At which biaxial strain in the (001) plane does the density of ZrTiO4 (I-4m2) come to 4.422 g/cm³, within 0.004 g/cm³? Calculations with PBEsol in SIESTA are used to answer this. Runs can be performed at -1.6, -0.8, 0, +0.8 and +1.6 %, and at no other setting.

Run 1 is made at 0 % and gives 4.396 g/cm³. It is known that stretching a crystal usually lowers its density. As the value was too low, the search moved to −1.6 %, and the result was 4.439 g/cm³. A linear estimate based on the last two runs points to about −0.97 %, and the nearest available setting, −0.8 %, yields 4.421 g/cm³. With 4.421 g/cm³ at −0.8 %, the target of 4.422 g/cm³ is met. In total, three runs were made.

The runs described above are given in the table below in chronological order.

| strain (%) | density (g/cm³) |
|---|---|
| 0 | 4.396 |
| −1.6 | 4.439 |
| −0.8 | 4.421 |